Target: a density of 8.03 g/cm³ for HgTe (zinc blende), within 0.05 g/cm³. Variable: pressure. Method: optB88-vdW in SIESTA 5.4.2. Only the settings 0, 2, 4 and 8 GPa are accessible to the calculations.

Starting point: 8 GPa, with a result of 8.77 g/cm³.

So far the result is too high. It is known that pressure raises the density. The next setting is therefore 4 GPa, and it yields 8.32 g/cm³.

Fitting a straight line to the last two results puts the target near 1.4 GPa. The run is made at 2 GPa, the nearest available setting, and gives 8.05 g/cm³.

This is within the tolerance of the target, and the search stops after three runs.

Below, the complete sequence of runs is given as a table, from first to last.

| pressure (GPa) | density (g/cm³) |
|---|---|
| 8 | 8.77 |
| 4 | 8.32 |
| 2 | 8.05 |